### A target maximum atomic spin moment among films that contain cerium

Here the target is a maximum atomic spin moment of 1.18 μB, within 0.02 μB. There are 11 films that contain cerium to choose from. We work through them one at a time with PBEsol in VASP.

Earlier calculations give the mean nearest-neighbour distance of each candidate. They are listed below.

| candidate | crystal structure | film | mean nearest-neighbour distance (Å) |
|---|---|---|---|
| Ce2BiO2(101) | I4/mmm | 3.8 Å | 2.383 |
| CeSi(010) | Pnma | 3.8 Å | 2.656 |
| CeAlSi(110) | I4_1md | 4.4 Å | 2.612 |
| LaCeO3(11-20) | P3m1 | 3.9 Å | 2.196 |
| Ce2TeN(001) | – | 12 Å, N at the surface | 2.518 |
| CeCuSb2(100) | P4/nmm | 4.3 Å | 2.759 |
| CePt(110) | Cmcm | 7.2 Å | 2.819 |
| CeNi2Ge2(100) | I4/mmm | 4.1 Å | 2.381 |
| CeNi2As2(100) | I4/mmm | 8.0 Å | 2.422 |
| Ce2TeS(001) | – | 12 Å, S at the surface | 2.924 |
| CeZnSbO(100) | P4/nmm | 6.1 Å | 2.425 |

We use a rule from earlier results for films that contain cerium. A larger mean nearest-neighbour distance usually comes with a larger maximum atomic spin moment. This guides the choice.

We begin with CeAlSi(110). It gives 0.77 μB. That is too low. So we pick a crystal with a larger mean nearest-neighbour distance: Ce2TeS(001), whose mean nearest-neighbour distance is 2.924 Å. It gives 1.17 μB. The search ends here. This crystal is the one.